We want the lattice parameter b of Sn2AsBr (Amm2) to come to 4.349 Å, give or take 0.002 Å, and we look for the pressure that does this. Each run is an rVV10 calculation in the unnamed plane-wave code. We can only run the calculation at the following settings: 0, 0.5, 1, 1.5 and 2 GPa.

The first run, at 0.5 GPa, gives 4.377 Å. So far the result is too high. We know that pressure usually shortens the lattice parameters, and this tells us which side to move to. The next setting is 1.5 GPa, and it gives 4.358 Å. Fitting a straight line through the last two results gives about 1.97 GPa. The next run is at 2 GPa, as close as we can get, and it gives 4.350 Å. This matches the target of 4.349 Å within the tolerance, so the search stops after three runs.